For PtSi4 (Ccce), the mean nearest-neighbour distance should reach 2.4198 Å, within 0.0020 Å. The pressure needed is found with LDA in VASP. The choice is limited to 0, 2.5, 5 and 7.5 GPa, since runs are possible only there.

The first run, at 0 GPa, gives 2.4365 Å.

The value so far is too high. Since pressure usually brings the atoms closer together, the next setting is 2.5 GPa, which gives 2.4211 Å. The result is within the tolerance, and no further run is needed.